### Searching crystals that contain oxygen for a target volume per atom

We calculate the volume per atom of 10 crystals that contain oxygen one after another, with PBEsol in SIESTA 5.4.2, until one lands within 0.20 Å³ of 12.28 Å³.

The mean atomic mass of each candidate, known beforehand, appears below.

```
candidate          mean atomic mass (u)
Ti3NbO8 (C2/m)                    30.37
BaSnSeO2 (P4/mmm)                 73.40
NbWO4 (P-42_1m)                   56.79
Ba2ZrO4 (I4/mmm)                  61.41
MgZn2GeO4 (Ima2)                  36.46
KYPdO3 (Imm2)                     47.07
Mg2CdWO6 (Imm2)                   44.09
LiAgO (Cmme)                      43.60
AlCuO2 (R3m)                      30.63
CaMnO2 (P4/mmm)                   31.75
```

In crystals that contain oxygen, a higher mean atomic mass usually comes with a larger volume per atom, according to earlier results. The search relies on this.

1. We start with BaSnSeO2. Its volume per atom comes out as 19.66 Å³.
2. The result exceeds the target. We move to a lower mean atomic mass and pick MgZn2GeO4 (36.46 u), which gives 13.51 Å³.
3. That is too high, so the next candidate has a lower mean atomic mass: Ti3NbO8, at 30.37 u. It gives 10.71 Å³.
4. By a straight line through the last two results, the target lies near a mean atomic mass of 33.78 u. Closest among those left is CaMnO2 with 31.75 u, and it gives 12.18 Å³.

The result matches the target of 12.28 Å³ within the tolerance. This is the crystal the search looks for.